# Searching crystals of space group Pc for a target minimum direct gap

The goal is to find, among 9 crystals of space group Pc, one with a minimum direct gap of 0.690 eV ± 0.100 eV. Each candidate is calculated with PBEsol in VASP 6.6.1.

The mean nearest-neighbour distance of each candidate is known from earlier calculations:

\begin{tabular}{lr}
\hline
candidate & mean nearest-neighbour distance (Å) \\
\hline
ZrHfS4 & 2.51 \\
NaInI2O6 & 1.92 \\
MgZnSi2N4 & 1.82 \\
HfWN2O2 & 1.98 \\
Al4As3P & 2.41 \\
Sc3InO6 & 2.08 \\
TaAlO4 & 1.87 \\
HfTiS4 & 2.42 \\
PdPtI4 & 2.60 \\
\hline
\end{tabular}

The choice of candidate follows a trend seen in earlier results for crystals of space group Pc: a larger mean nearest-neighbour distance mostly comes with a smaller minimum direct gap.

The first candidate is ZrHfS4, with a minimum direct gap of 0.980 eV. Above the target, so the search turns to a larger mean nearest-neighbour distance. PdPtI4, at 2.60 Å, yields 0.635 eV. This crystal meets the target of 0.690 eV within tolerance, so the search stops.